The question for Ru (hcp) is at which pressure its lattice parameter c reaches 4.2822 Å, within 0.0008 Å. We answer it with EAM calculations in LAMMPS. For this study, runs are limited to 0, 2, 4 and 8 GPa, with nothing in between.

Our first run is at 0 GPa. It comes out at 4.2877 Å. So far the result is too high. We know that pressure usually shortens the lattice parameters, so that points to 2 GPa as the next setting. It gives 4.2816 Å. Done. At 2 GPa the result is 4.2816 Å, close enough to 4.2822 Å, and it took two runs. Exactly 4.2822 Å would fall at about 1.80 GPa, going by interpolation between the runs.